# The share of Al replaced by Cd required for a target distance to the site's neighbours in Al2Ni (CdI2 type)

The aim was to find the share of Al replaced by Cd for which the distance to the site's neighbours of Al2Ni (CdI2 type) equals 2.53 Å within 0.03 Å. All runs used r2SCAN in VASP 6.6.1. Calculations are available only at the following settings: 0, 5.56, 12.5 and 25 %.

We began at 5.56 %, which yields 2.62 Å. This is too high, and since the direction of change is not yet known, a second run was made at 12.5 %. It gives 2.65 Å.

The previous change moved the value away from the target. A run on the opposite side, at 0 %, yields 2.46 Å. The search ends without a setting that meets the tolerance. The target of 2.53 Å falls between the results obtained at 0 % and 5.56 %, which are adjacent among the available settings. The nearest value, 2.46 Å, belongs to 0 %. A straight line between the two results would reach the target at about 2.4 %.